### Adjusting biaxial strain in the (110) plane to set the band gap of NaCl (rock salt)

The aim is to find the biaxial strain in the (110) plane at which the band gap of NaCl (rock salt) equals 4.807 eV to within 0.009 eV. Calculations were performed with PBEsol in Quantum ESPRESSO. The computed settings are restricted to 0, +0.75, +1.5 and +2.25 %.

The search starts at 0 %, with a result of 4.990 eV. A value that is too high at the very end of the range leaves only the settings on one side to be tried, and the search accordingly moved to +1.5 %, where the result was 4.870 eV. The last two results, connected by a straight line, meet the target at about +2.29 %. At +2.25 %, the closest available setting, the result is 4.808 eV. The result agrees with the target of 4.807 eV within the tolerance, so no further runs were made.